### Search among crystals of space group P6_3/mcm for a given density

The search covers 11 crystals of space group P6_3/mcm and looks for a density of 9.4 g/cm³ within 0.2 g/cm³. Each candidate is calculated in turn with PBE in VASP.

The following table gives the mean atomic mass of every candidate, known in advance.

\begin{tabular}{lr}
\hline
candidate & mean atomic mass (u) \\
\hline
Zr3Mo2Si3 & 68.73 \\
Ta3SnSe6 & 113.54 \\
Zr5Si3 & 67.55 \\
Ta5N6 & 89.89 \\
Ta5P6 & 99.14 \\
Ti3V2Si3 & 41.22 \\
Zr5AgSb3 & 103.25 \\
Ta5As6 & 123.12 \\
Nb5Si3 & 68.60 \\
Zr5Bi3Sb & 133.87 \\
Zr5CuSb3 & 98.33 \\
\hline
\end{tabular}

Within crystals of space group P6_3/mcm, candidates with a higher mean atomic mass have mostly shown a higher density in earlier results, which directs the selection.

1. Starting with Zr3Mo2Si3, the result is 6.7 g/cm³.
2. The result lies below the target, so the search moves to a higher mean atomic mass. Zr5CuSb3, at 98.33 u, gives 7.8 g/cm³.
3. This is too low, so the next candidate has a higher mean atomic mass: Ta3SnSe6, with 113.54 u. It gives 7.7 g/cm³.
4. The step to Ta3SnSe6 led away from the target, which shows that mean atomic mass is only a rough guide. The search proceeds. Next, with a higher mean atomic mass: Zr5Bi3Sb (133.87 u), giving 9.4 g/cm³.

This crystal is the match, found after four runs.